Tuning the lattice parameter c of Nb2W2Mo (Cm) by share of Nb replaced by Zr

We look for the share of Nb replaced by Zr at which the lattice parameter c of Nb2W2Mo (Cm) reaches 7.233 Å, within 0.002 Å, using PET-OMat-S in UPET. Runs can only be done at 0, 10, 16.67 and 25 %.

At 10 %, the first result is 7.239 Å. This lies above the target. A second run at 16.67 % sets the direction and gives 7.246 Å.

Linearly, the last two runs point to about 4.3 %. Running at 0 %, the nearest available, yields 7.228 Å. Since 7.233 Å falls between the results for the neighbouring settings 0 % and 10 %, and neither is within the tolerance, the search stops here. The nearer result is that of 0 %, 7.228 Å. A straight line between the two reaches the target at roughly 4.5 %.